**Finding a crystal with a chosen formation energy among crystals that contain carbon**

Out of 10 crystals that contain carbon, we look for one with a formation energy of -1.0768 eV/atom, within 0.0600 eV/atom, and compute the formation energy one candidate at a time with rev-vdW-DF2 in CP2K. We know the volume per atom of every candidate from earlier calculations. The table shows them.

| candidate | volume per atom (Å³) |
|---|---|
| HgGeB2C (Pmn2_1) | 14.96 |
| Ta2NbCN2 (Amm2) | 11.57 |
| Ta2VCN2 (Amm2) | 11.02 |
| Ta2WMo3C3N3 (P31m) | 10.29 |
| Y2Re4SiGeC2 (Amm2) | 15.81 |
| Al2TeC (R3m) | 19.56 |
| GeSiC2 (R3m) | 11.85 |
| SiSnC2 (P-6m2) | 17.64 |
| SiC (wurtzite) | 10.47 |
| Si2SnC (Fmm2) | 19.15 |

Here the volume per atom helps us. For crystals that contain carbon, earlier results show that a larger volume per atom mostly means a higher formation energy, so we pick candidates accordingly. Our first calculation, for Si2SnC, gives a formation energy of 0.4396 eV/atom. Too high. We move to a smaller volume per atom and take Ta2NbCN2, whose volume per atom is 11.57 Å³. It gives -1.1192 eV/atom. That matches what we want, so this crystal is our answer.